Among 8 crystals of space group C2, we seek a crystal whose maximum zone-centre phonon frequency without LO shift equals 1070.18 cm⁻¹ to within 30.00 cm⁻¹. Candidates are calculated one after the other with MACE-MPA-0, using MACE 0.3.16. The mean atomic mass of each candidate is already known and is listed in the following table.

| candidate | mean atomic mass (u) |
|---|---|
| Li6HS2I | 23 |
| TiNbSi2Ge2 | 57 |
| Cu4AgSn | 80 |
| ZrNbSi2Ge2 | 64 |
| Si3CO8 | 19 |
| Ga2Cu2TeS3 | 61 |
| CdSi2PbO7 | 44 |
| HfNbSi2Ge2 | 79 |

In earlier results for crystals of space group C2, the mean atomic mass and the maximum zone-centre phonon frequency without LO shift mostly move in opposite directions, a higher mean atomic mass corresponding to a lower maximum zone-centre phonon frequency without LO shift. This trend directs the search. Cu4AgSn is calculated first and gives 197.08 cm⁻¹. The value lies below the target. Choosing a lower mean atomic mass, the next candidate is Li6HS2I at 23 u, giving 937.57 cm⁻¹. The result falls short of the target. The next candidate is therefore Si3CO8, whose mean atomic mass is lower at 19 u. Its result is 1159.92 cm⁻¹. No match was found. The mean atomic mass of the wanted crystal should fall between 19 u and 23 u, judging by the results so far and the guiding rule, and no candidate left untried lies in that interval. Among the crystals computed in three runs, Si3CO8 came closest, with 1159.92 cm⁻¹.